Calculations with PBEsol in Quantum ESPRESSO were run to find the biaxial strain in the (0001) plane that brings the mean nearest-neighbour distance of YScGaN3 (P3m1) to 2.222 Å, within 0.002 Å. Runs are restricted to -3.6, -2.4, -1.2 and 0 %, and no intermediate settings can be computed.

A first run at 0 % results in 2.237 Å. It is known that stretching a crystal usually moves its atoms apart. As the current value is too high, the next setting is -2.4 %, and it gives 2.208 Å. The last two runs, joined by a straight line, point to about -1.2 %. Taking the nearest setting, -1.2 %, gives 2.223 Å. Since the result falls within the tolerance of the target, the search ends.